Finding the biaxial strain in the (001) plane that gives AlAs (zinc blende) a chosen maximum zone-centre phonon frequency without LO shift

This protocol describes a search for the biaxial strain in the (001) plane at which the maximum zone-centre phonon frequency without LO shift of AlAs (zinc blende) equals 374 cm⁻¹ within 1 cm⁻¹. All runs use PBE+D3 in SIESTA. No settings other than -3, -2, -1 and 0 % can be used for a run.

At 0 %, the first calculation gives 359 cm⁻¹. Because the opening run was made at an extreme setting and already gave a value that is too low, the search can only move in one direction. We continue with −1 %, which yields 364 cm⁻¹. Drawing a straight line through the last two results, we expect the target near −3.0 %. The closest setting we can use is −3 %. It gives 374 cm⁻¹. This lies within the tolerance around the target of 374 cm⁻¹, so the search ends after three runs.

For reference, all runs are collected in the following table in the order they were carried out.

| strain (%) | max. phonon at Γ, no LO shift (cm⁻¹) |
|---|---|
| 0 | 359 |
| −1 | 364 |
| −3 | 374 |